### Finding a crystal with a given mean nearest-neighbour distance among crystals of space group P3m1

We have 11 crystals of space group P3m1. We look for one with a mean nearest-neighbour distance of 2.19 Å, within 0.03 Å. Each candidate is calculated separately with PBEsol, using VASP. We start from the mean atomic mass, which is known for all candidates:

| candidate | mean atomic mass (u) |
|---|---|
| Al2AsN | 35.7 |
| NbGeC2 | 47.4 |
| B2SbP | 43.6 |
| NbGaN2 | 47.7 |
| MgZn2TeSe2 | 73.4 |
| Hg6Se5S | 135.9 |
| Hg6Te2Se3S | 144.0 |
| In3TlP4 | 84.1 |
| HfTaNb2N4 | 75.2 |
| TiNbV2N4 | 37.3 |
| VCr7N8 | 32.9 |

To choose, we look at earlier results for crystals of space group P3m1. There, a larger mean nearest-neighbour distance mostly goes with a higher mean atomic mass.

For Hg6Te2Se3S, the first candidate, we get 2.66 Å.

We are too high. A crystal with a lower mean atomic mass should help. In3TlP4 has 84.1 u and gives 2.55 Å.

This is too high. So we pick a crystal with a lower mean atomic mass: VCr7N8, with 32.9 u. It gives 1.98 Å.

The last two results define a straight line. On it, the target falls at a mean atomic mass of about 51.8 u. NbGaN2 comes closest, with 47.7 u, and gives 1.98 Å.

The value falls short of the target. Next is HfTaNb2N4, with a higher mean atomic mass, namely 75.2 u. The calculation gives 2.19 Å.

This is the crystal sought. We found it after five runs.